Which share of Zr replaced by Hf gives the wanted transverse speed of sound for Zr3Si3N8 (R3)

To find the share of Zr replaced by Hf that gives Zr3Si3N8 (R3) a transverse speed of sound of 4.0 km/s (within 0.1 km/s), I ran UPET 0.3.1 with PET-OMAD-S at several settings. We can only run it at 0, 33.3, 66.7 and 100 %.

The starting point was 100 %, which gave 3.1 km/s.
Since the first setting sits at the edge of the range and fell short, only one direction is open. I ran 33.3 % next. The result is 3.6 km/s.
The value moved the right way but didn't get there. So I pushed on to 0 %, which gave 4.0 km/s.
This lies within the tolerance of the target. The search took three runs.

Here are all the runs, in the order I made them.

| share replaced (%) | transverse speed of sound (km/s) |
|---|---|
| 100 | 3.1 |
| 33.3 | 3.6 |
| 0 | 4.0 |